### Pressure required for a given lattice parameter a of GeSnTeS (P4/mmm)

For GeSnTeS (P4/mmm), the pressure was sought at which the lattice parameter a equals 4.14 Å to within 0.01 Å, using VASP with SCAN. Runs can be carried out at 0, 2, 4 and 6 GPa and at no other settings.

The first run, at 0 GPa, gave 4.23 Å.

It is known that pressure usually shortens the lattice parameters. Because the current value is too high, 4 GPa was chosen next, and it yielded 4.14 Å. The target of 4.14 Å is thereby met within the tolerance, and the search was stopped.